The target for Sc2Te2Se (R-3m) is a mean nearest-neighbour distance of 2.863 Å, within 0.001 Å. The setting to find is the biaxial strain in the (0001) plane, and rVV10 calculations in the unnamed plane-wave code are used for it. Calculations can be done at 0, +0.8, +1.6 and +2.4 % and at no other setting.

The first run, at 0 %, gives 2.857 Å. We are too low at the moment. Since stretching a crystal usually moves its atoms apart, +0.8 % is the sensible next step. It comes out at 2.863 Å. That is within the tolerance, so the search stops here.